**Finding a crystal with a given effective hole mass among crystals that contain cadmium**

The task is to find which of 14 crystals that contain cadmium has an effective hole mass of 1.33 mₑ, within 0.05 mₑ. For this, the effective hole mass of one candidate after another is calculated with PBE, using GPAW. The structures were not relaxed in these calculations. They had already been relaxed with PBEsol.

The band gap of each candidate is known from earlier calculations and is listed in the following table.

\begin{tabular}{lr}
\hline
candidate & band gap (eV) \\
\hline
CdGeH2O4 (Pm) & 1.4 \\
MnIn2CdCl6 (R3) & 1.8 \\
ZnCd3Se2S2 (Cmm2) & 1.0 \\
MgZn2Cd3O6 (Cm) & 0.5 \\
MgZn2CdS4 (Pm) & 2.0 \\
MgCd2Se3 (Imm2) & 1.2 \\
MgCd3Se2S2 (Cmm2) & 1.3 \\
CdGeP2 (I-42d) & 0.9 \\
Cd3SnTeSe3 (P3m1) & 0.6 \\
ZnCdHg2S4 (Pm) & 0.4 \\
BeCd3TeSe3 (P3m1) & 0.9 \\
MgCd3TeSe3 (P3m1) & 0.7 \\
Al3InCd2Se8 (C2) & 1.8 \\
CdHgSnSe2S2 (C2) & 0.9 \\
\hline
\end{tabular}

For crystals that contain cadmium, the band gap and the effective hole mass have mostly risen together in earlier results: a larger band gap went with a larger effective hole mass. The next candidate is chosen on this basis. First, MgCd3TeSe3 is calculated, and a value of 0.31 mₑ is found. A larger band gap should bring the value up, so MnIn2CdCl6 is chosen, with 1.8 eV. Its result is 1.36 mₑ. With this crystal the target is reached, so no further candidates need to be calculated.